# Searching films that contain calcium for one with a wanted density of states near the Fermi level

To find, among 14 films that contain calcium, the one with a density of states near the Fermi level of 0.595 states/eV per atom, within 0.040 states/eV per atom, I calculated the candidates one by one using PBEsol in Quantum ESPRESSO 7.5. From earlier calculations, the mean nearest-neighbour distance of each candidate is already known, as the table below shows.

| candidate | crystal structure | film | mean nearest-neighbour distance (Å) |
|---|---|---|---|
| Ca3Hg2(100) | P4/mbm | 8.4 Å | 3.09 |
| Ba2Ca5(100) | C2/m | 6.6 Å | 3.78 |
| Ca3TlHg(100) | – | 8 Å, Tl at the surface | 3.14 |
| CaBi2(001) | Cmcm | 11.3 Å | 3.20 |
| Ca2N(11-20) | R-3m | 5.3 Å | 2.22 |
| Ca3Au(100) | Pnma | 11.7 Å | 2.98 |
| Ca3Y2Si5(100) | – | 11 Å, Y at the surface | 2.71 |
| CaNi2Si(10-10) | P6_3/mmc | 6.8 Å | 2.41 |
| CaMnSn(100) | P4/nmm | 11.1 Å | 2.81 |
| CaZnAg(001) | C2/m | 21.1 Å | 2.76 |
| Ca3Co6Ge2As4(101) | – | 11 Å, Ge at the surface | 2.36 |
| Ba2Ca3(110) | – | 10 Å, Ba at the surface | 3.80 |
| BaCaSi2(001) | – | 8 Å, Ba at the surface | 2.73 |
| Ba4Ca6N5(11-20) | – | 9 Å, Ba at the surface | 2.34 |

Since earlier results for films that contain calcium show that a larger mean nearest-neighbour distance mostly comes with a higher density of states near the Fermi level, I let this guide the choice.

For Ca3Co6Ge2As4(101), the first one I calculated, the result was 0.824 states/eV per atom. Being too high, the result pointed to a crystal with a smaller mean nearest-neighbour distance. That was Ca2N(11-20), at 2.22 Å, with a result of 0.612 states/eV per atom. This time the result was 0.612 states/eV per atom for Ca2N(11-20), close enough to 0.595 states/eV per atom, and two runs had been enough.